### Selecting from crystals of space group Cm by longitudinal speed of sound

Which of 14 crystals of space group Cm has a longitudinal speed of sound of 6.419 km/s, within 0.200 km/s? We calculate the longitudinal speed of sound one candidate at a time with PBE in the unnamed code. Earlier calculations supply the mean nearest-neighbour distance for all candidates. We list them in the table below.

| candidate | mean nearest-neighbour distance (Å) |
|---|---|
| ScAlIn2N4 | 2.02 |
| AlIn2N3 | 2.02 |
| Zn3CdSeS3 | 2.39 |
| AlIn3Sb4 | 2.78 |
| ScAl2GaIn2N6 | 1.99 |
| ScAlIn4N6 | 2.07 |
| ScGa2N3 | 1.99 |
| Ga2AsP | 2.41 |
| AlGaIn2P4 | 2.43 |
| ZnCd2HgSe4 | 2.59 |
| Al3GaB2N6 | 1.72 |
| AlGaIn4N6 | 2.05 |
| Si10GeC | 2.18 |
| ScAlGa4N6 | 1.96 |

Earlier results for crystals of space group Cm show that those with a larger mean nearest-neighbour distance mostly have a lower longitudinal speed of sound. We use this to guide the choice.

ScAlIn4N6 comes first. Its longitudinal speed of sound is 6.029 km/s.

Since the value is too low, we choose ScAlIn2N4, with a smaller mean nearest-neighbour distance of 2.02 Å, and obtain 6.460 km/s.

That matches the target 6.419 km/s within the tolerance, and the search stops at this crystal after two runs.